The goal is to find the pressure that gives Hf (hcp) a lattice parameter a of 3.162 Å, within 0.002 Å. Calculations with r2SCAN in GPAW are used for this. Runs are possible only at the following settings: 0, 1.5, 3 and 4.5 GPa.

The search begins at 0 GPa. Here the result is 3.204 Å. So far the result is too high. Since pressure usually shortens the lattice parameters, the next setting should be 3 GPa. The run with 3 GPa gives 3.176 Å. A linear estimate from the last two runs puts the target near 4.5 GPa. The closest setting I can use is 4.5 GPa. The result there is 3.163 Å. This value is close enough to 3.162 Å. No further runs are needed.